Which crystal should we pick? The candidates are 8 crystals of space group Pm-3m. The goal is an elastic constant C11 of 68.6 GPa, within 10.0 GPa. We compute the elastic constant C11 of each candidate separately, with PET-OMAD-S in UPET 0.3.1. The table below lists the volume per atom for each candidate. These values come from earlier calculations.

| candidate | volume per atom (Å³) |
|---|---|
| Sc3TiN4 | 10.6 |
| Sr3SnO | 26.4 |
| LaRh3B | 15.2 |
| ScRh3B | 13.5 |
| Ba3PbO | 32.0 |
| Ca3SnS | 28.9 |
| GaCu3N | 12.0 |
| YRh3B | 14.3 |

We can use a trend seen in crystals of space group Pm-3m. Those with a larger volume per atom mostly have a lower elastic constant C11.

Our first calculation is for Sc3TiN4. It gives 486.3 GPa. Above the target, so the next candidate should have a larger volume per atom. Ba3PbO, at 32.0 Å³, gives 67.2 GPa. We have found the crystal we were looking for. The search is over.